Here we ask which of 12 crystals of space group P6_3mc that contain selenium comes within 0.02 eV/atom of a formation energy of −0.73 eV/atom. Calculations with PBEsol in VASP 6.6.1 are run for one candidate after another. Here are the values of volume per atom for the candidates, known from earlier calculations.

| candidate | volume per atom (Å³) |
|---|---|
| Li2SeS | 17.3 |
| MgPbSe2 | 31.6 |
| Cd3TeSe2 | 30.2 |
| HgCdSe2 | 28.7 |
| Cd4HgSe5 | 28.4 |
| Hg2SeS | 27.2 |
| Mg2SeS | 24.3 |
| CdSe | 28.3 |
| ZnPbSe2 | 29.0 |
| Zn2SeS | 20.8 |
| ZnSe | 22.4 |
| ZnCdSe2 | 25.2 |

We can use what earlier results tell us about crystals of space group P6_3mc that contain selenium. In these, the ones with a larger volume per atom mostly also have a higher formation energy, and this steers the search. We begin with Li2SeS, which gives −0.92 eV/atom. We are too low, which points to a crystal with a larger volume per atom. With 20.8 Å³, Zn2SeS fits, and it gives −0.73 eV/atom. That makes this crystal the one we wanted, and the search is done.